### Target mean nearest-neighbour distance for Cd3Hg3Te5S (Pmmm) and the pressure that yields it

Search for Cd3Hg3Te5S (Pmmm): at what pressure is the mean nearest-neighbour distance equal to 2.907 Å, within 0.004 Å? Each run is a SevenNet-l3i5 calculation in SevenNet 0.13.0. Runs are available only at 0, 1.5, 3 and 6 GPa.

At 0 GPa, the first run gives 2.957 Å. So far the value is too high. The search moves to 1.5 GPa because pressure usually brings the atoms closer together. Result: 2.931 Å. A straight line through the two latest runs meets the target at about 2.9 GPa. At 3 GPa, the nearest setting, the run gives 2.908 Å. This is within the tolerance. The search ends.